This search uses PBEsol in Quantum ESPRESSO to find the shear strain between [100] and [001] at which BaSrHf2O6 (P4/mmm) reaches a minimum direct gap of 3.96 eV within 0.01 eV. Only a fixed set of settings is available for the runs, namely 0, +1.5, +3 and +4.5 %.

At +1.5 %, the starting point, the calculation yields 3.87 eV. The value is too low so far. Since one result says nothing about the direction, we try a second setting, +4.5 %, and obtain 3.67 eV. The last two runs define a straight line, and it meets the target at about +0.2 %. Since 0 % is the nearest setting we can use, we run there and find 3.96 eV. The value is within the tolerance, which completes the search after three runs.